Tuning the mean nearest-neighbour distance of KSi2BO6 (P2_12_12_1) by strain along [001] under uniaxial stress

This search finds the strain along [001] under uniaxial stress that brings the mean nearest-neighbour distance of KSi2BO6 (P2_12_12_1) to 1.6586 Å, with a tolerance of 0.0005 Å. All runs were done with PET-OMat-S+D3(BJ) in UPET 0.3.1. For this question, the choice is limited to -3, -1.5, 0, +1.5 and +3 %, since those are the only settings at which runs are possible.

Run 1 is at 0 % and yields 1.6556 Å. The current value is too low, and stretching a crystal usually moves its atoms apart. This points to +3 % as the next setting. The run gives 1.6612 Å.

A straight line through the last two runs reaches the target at about +1.6 %. The nearest available setting is +1.5 %, which gives 1.6583 Å. This is acceptably close to the target of 1.6586 Å, so the search is complete.